The aim is to find the share of Al replaced by Si at which the lattice parameter a of Ta3Al5 (P4/mmm) comes to 3.923 Å, within 0.002 Å, using PBEsol calculations in VASP. Calculations can be carried out only at the following settings: 0, 5, 10 and 20 %.

The search starts at 20 %, which gives 3.892 Å. With the first run at the end of the available range and its result too low, all remaining candidates lie on one side. 10 % is tried next and gives 3.916 Å. Drawing a straight line through the last two results points to about 7.1 %. At 5 %, the nearest setting available, the result is 3.927 Å. Since 5 % and 10 % are adjacent settings whose results enclose the target of 3.923 Å, no further setting can be tried, and neither result is within the tolerance. The closest value is 3.927 Å, from 5 %. By linear interpolation, the target would be reached at about 6.8 %.

The table below gives every run from this study in the order it was carried out.

| share replaced (%) | a (Å) |
|---|---|
| 20 | 3.892 |
| 10 | 3.916 |
| 5 | 3.927 |